### Searching crystals of the CsCl type for a given lattice parameter a

Among 11 crystals of the CsCl type, the goal is a lattice parameter a of 3.4621 Å, within 0.0300 Å. Candidates are calculated individually with LDA using VASP.

For each candidate, the known mean atomic mass is given in the following table.

| candidate | mean atomic mass (u) |
|---|---|
| TiRu | 74.5 |
| MgW | 104.1 |
| TlS | 118.2 |
| PbS | 119.6 |
| PdOs | 148.3 |
| PbTe | 167.4 |
| CsH | 67.0 |
| PbSe | 143.1 |
| PbO | 111.6 |
| LiF | 13.0 |
| TiPd | 77.1 |

To choose the next candidate, it helps that for crystals of the CsCl type a higher mean atomic mass has mostly gone with a larger lattice parameter a in earlier results. The first candidate, PbS, gives 3.5398 Å. This is too high. Going to a lower mean atomic mass leads to PbO, at 111.6 u, which gives 3.1264 Å. This is too low. Going to a higher mean atomic mass leads to TlS, at 118.2 u, which gives 3.4746 Å. That is within tolerance, so this crystal is the answer to the search.